**The defect formation energy of hydrogen vacancies and how to select by it**

In this exercise we search among 11 hydrogen vacancies for one whose defect formation energy is 1.52 eV within 0.09 eV. Each candidate is calculated in turn with r2SCAN in VASP.

Earlier calculations give the maximum shift of a host atom of each candidate, as listed in the table below.

```json
[
  {"candidate": "Sr2H3I", "crystal structure": "P-3m1", "defect": "H vacancy (12-fold site), cell of 23 atoms", "max. shift of a host atom (Å)": 0.0},
  {"candidate": "TiH2", "crystal structure": "fluorite", "defect": "H vacancy, cell of 47 atoms", "max. shift of a host atom (Å)": 0.0},
  {"candidate": "KPH2SO3", "crystal structure": "Cm", "defect": "H vacancy, cell of 31 atoms", "max. shift of a host atom (Å)": 0.4},
  {"candidate": "NaHS", "crystal structure": "P2_1/m", "defect": "H vacancy, cell of 35 atoms", "max. shift of a host atom (Å)": 0.1},
  {"candidate": "Na2H", "crystal structure": "CdI2 type", "defect": "H vacancy, cell of 26 atoms", "max. shift of a host atom (Å)": 0.1},
  {"candidate": "MgH2", "crystal structure": "Pbcn", "defect": "H vacancy, cell of 23 atoms", "max. shift of a host atom (Å)": 0.0},
  {"candidate": "CaMg3H8", "crystal structure": "Immm", "defect": "H vacancy (next to 1 Ca, 1 H and 2 Mg), cell of 23 atoms", "max. shift of a host atom (Å)": 0.2},
  {"candidate": "LaYH6O6", "crystal structure": "P-6", "defect": "H vacancy (site 2 of 2), cell of 27 atoms", "max. shift of a host atom (Å)": 0.1},
  {"candidate": "H4NF", "crystal structure": "P6_3mc", "defect": "H vacancy (site 1 of 2), cell of 35 atoms", "max. shift of a host atom (Å)": 0.2},
  {"candidate": "LiHO", "crystal structure": "–", "defect": "H vacancy, sheet, cell of 23 atoms", "max. shift of a host atom (Å)": 0.1},
  {"candidate": "NaH2N", "crystal structure": "Fddd", "defect": "H vacancy, cell of 31 atoms", "max. shift of a host atom (Å)": 0.8}
]
```

For hydrogen vacancies, earlier results indicate that maximum shift of a host atom and defect formation energy mostly rise together: those with a larger maximum shift of a host atom tend to have a higher defect formation energy. We let this steer the search. We start with the H vacancy in H4NF, for which the calculation gives 3.04 eV. We are above the target and therefore move to a smaller maximum shift of a host atom. For the H vacancy in Sr2H3I, at 0.0 Å, we find 1.05 eV. Since the result is too low, we choose the H vacancy in NaHS, whose maximum shift of a host atom of 0.1 Å is larger. The calculation gives 1.52 eV. With this result the search ends, since the crystal matches the target of 1.52 eV.